The task is to pick, from 15 crystals that contain iridium, a crystal whose mean nearest-neighbour distance is 2.72 Å, give or take 0.02 Å. Each candidate is calculated in turn with PET-OMat-S, using UPET 0.3.1.

The following table gives the mean atomic mass of each candidate. These values are known before the search begins.

```
candidate   structure  mean atomic mass (u)
Mn2Ni3Ir3        P4mm                 107.8
IrRuSi4          R-3m                  67.6
Mn3Ir        P6_3/mmc                  89.3
NiIrGe       P6_3/mmc                 107.8
AlIr             P3m1                 109.6
Ni2PtIrSi4         Pm                  77.1
TiAl5Ir        P4/mmm                  53.6
IrMo3           P-6m2                 120.0
CuAg2Ir3         P3m1                 142.7
Na4IrO4          I4/m                  38.7
La2In8Ir       P4/mmm                 126.2
Al4Ni4CuIr         Cm                  59.8
IrMo3           Pm-3n                 120.0
Co9Rh2Ir        P-62m                  77.4
PtIr             R-3m                 193.7
```

Earlier calculations on crystals that contain iridium show a trend that guides our choice: crystals of this kind with a higher mean atomic mass mostly have a larger mean nearest-neighbour distance. The first candidate is TiAl5Ir. Its mean nearest-neighbour distance comes out as 2.60 Å. Since the value is too low, a crystal with a higher mean atomic mass is chosen next. This is Ni2PtIrSi4, with 77.1 u, and it gives 2.34 Å. With Ni2PtIrSi4, the value went the wrong way, even though the rule of thumb suggested otherwise. This shows that the mean atomic mass alone does not decide the result. The search goes on. Since the value is too low, a crystal with a higher mean atomic mass is chosen next. This is CuAg2Ir3, with 142.7 u, and it gives 2.71 Å. This falls within the tolerance, so the search is complete after three runs, and this crystal is our answer.